## Screening crystals that contain nickel for a target maximum atomic spin moment

Which of 15 crystals that contain nickel has a maximum atomic spin moment of 1.76 μB, within 0.10 μB? To answer this, the maximum atomic spin moment of one candidate after another is calculated with PBE in VASP. The calculations start from structures that had previously been relaxed with PBEsol. The density of states near the Fermi level of each candidate is already known from earlier calculations and is listed in the table below.

| candidate | structure | DOS within 0.2 eV of the Fermi level (states/eV per atom) |
|---|---|---|
| MnNiRhSn | F-43m | 0.74 |
| AlCoNi6 | P4/mmm | 1.13 |
| La2NiO4 | I4/mmm | 0.41 |
| Fe2Ni3Pt3 | Pmmm | 0.87 |
| Ni2Cu | I4/mmm | 1.37 |
| Co2Ni3Ru3 | P-4m2 | 1.48 |
| MnCoNiPt | Pmmm | 1.07 |
| Ni3Au | R-3m | 1.43 |
| MnFe2Ni3 | Pmmm | 1.05 |
| NiPd | P4/mmm | 1.58 |
| Ni2Cu2Rh | I4/mmm | 1.40 |
| Mn6AlNiC2 | P4/mmm | 0.87 |
| Co2NiCu | I4/mmm | 1.14 |
| CoNi6Pt | P4/mmm | 1.44 |
| Fe2Ni3Pt3 | P4mm | 0.89 |

The search is guided by a trend seen in earlier results for crystals that contain nickel, where a higher density of states near the Fermi level mostly comes with a smaller maximum atomic spin moment.

For Mn6AlNiC2, the first candidate, the result is 2.46 μB.

As the result exceeds the target, we turn to a crystal with a higher density of states near the Fermi level, namely MnCoNiPt (1.07 states/eV per atom), which yields 2.90 μB.

The calculation for MnCoNiPt did not follow the rule of thumb, as its result lies further from the target. The density of states near the Fermi level is thus only a rough guide, and the search proceeds. To bring the value down toward the target, we move to a higher density of states near the Fermi level with Ni3Au, whose density of states near the Fermi level is 1.43 states/eV per atom. Its result is 0.67 μB.

A straight line through the last two results puts the target at a density of states near the Fermi level of about 1.25 states/eV per atom. Of the crystals left, Co2NiCu comes nearest (1.14 states/eV per atom), and it gives 1.65 μB.

A straight line through the last two results puts the target at a density of states near the Fermi level of about 1.11 states/eV per atom. Of the candidates left, AlCoNi6 (1.13 states/eV per atom) comes nearest, and it gave 1.78 μB.

That value is close enough to the target of 1.76 μB, so this crystal is the one sought.